Among crystals that contain palladium: a crystal with a target minimum optical phonon frequency

Here, 14 crystals that contain palladium are candidates. One of them should have a minimum optical phonon frequency of 80 cm⁻¹, within 3 cm⁻¹. The candidates are calculated one by one with PET-OMat-S, using UPET 0.3.1.

Values of bulk modulus from earlier calculations are available for all candidates. They are shown here.

```
candidate    structure  bulk modulus (GPa)
Cu7Ag2Pd3        P-4m2              137.29
Ni3Pd         P6_3/mmc              186.78
Fe2PdPt           Pmm2              127.26
Y2Pd2BiSb          R3m               82.34
MnCo2Ni4Pd        Pmm2              164.24
NiPdIrSi6         Imm2              149.02
In4CuPd           I422               65.98
CoPdSi4         P4/mmm              132.46
NiPdRuSi6         Imm2              145.08
Fe2Co2NiPd3       P2/m              141.35
MnFeNi3Pd3       P-4m2              161.01
SrGa2CdPd       P4/nmm               56.46
Ni2PdPt            R3m              198.36
Pd2SiGe         P2_1/m              132.56
```

It has been found for crystals that contain palladium that, where the bulk modulus is higher, the minimum optical phonon frequency is mostly higher as well. This guides the search. A first calculation is made for In4CuPd. It gives 63 cm⁻¹. The value is too low. The next candidate, Y2Pd2BiSb, has a higher bulk modulus (82.34 GPa). For it, 68 cm⁻¹ is obtained. By a linear estimate, a bulk modulus of about 121.60 GPa is needed. The closest remaining candidate is Fe2PdPt (127.26 GPa). The result is 63 cm⁻¹. The rule of thumb fails for Fe2PdPt. Its result lies further from the target. The bulk modulus alone is not enough. The search proceeds. To raise the result, the search moves to a higher bulk modulus, choosing NiPdIrSi6 (149.02 GPa). Its result is 81 cm⁻¹. This is the crystal that was looked for, and the search ends.